The target is a lattice parameter a of 4.9493 Å with a tolerance of 0.0900 Å, among 12 crystals with the rock-salt structure. Calculations use BLYP+D4 in VASP, one candidate at a time. The candidates and their known mean atomic masses:

| candidate | mean atomic mass (u) |
|---|---|
| HgTe | 164.09 |
| MnS | 43.50 |
| BaS | 84.70 |
| InTe | 121.21 |
| LaTe | 133.25 |
| HfN | 96.25 |
| SnTe | 123.16 |
| PbS | 119.63 |
| AlN | 20.49 |
| PbSe | 143.09 |
| PbTe | 167.40 |
| GaN | 41.87 |

Among crystals with the rock-salt structure, a higher mean atomic mass has mostly gone with a larger lattice parameter a in earlier results, and the search uses this.

1. The first candidate is InTe, with a lattice parameter a of 6.2791 Å.
2. The last result is above the target, so MnS follows, whose mean atomic mass of 43.50 u is lower. It yields 4.9667 Å.

With this result, the crystal fits the target of 4.9493 Å, and no further candidates are needed. The search took two runs.